**Locating a crystal with a given minimum optical phonon frequency among crystals with the fluorite structure that contain hydrogen**

Using MACE-MPA-0 in MACE, we calculate the minimum optical phonon frequency of 8 crystals with the fluorite structure that contain hydrogen one at a time until one comes to 839.36 cm⁻¹, within 9.00 cm⁻¹. For reference, the table below lists the volume per atom of every candidate, taken from earlier calculations.

```
candidate  volume per atom (Å³)
VH2                        6.23
ScH2                       9.01
SmH2                      12.99
YH2                       11.86
NbH2                       7.86
TiH2                       7.09
LaH2                      14.78
HfH2                       8.76
```

Earlier results for crystals with the fluorite structure that contain hydrogen show that those with a larger volume per atom mostly have a lower minimum optical phonon frequency. This guides the choice of the next candidate.

The search begins with VH2, which gives 1162.68 cm⁻¹. To bring the value down, we pick LaH2, whose volume per atom of 14.78 Å³ is larger. This yields 835.79 cm⁻¹. This result is within the tolerance of the target value, so the search stops, having needed two runs.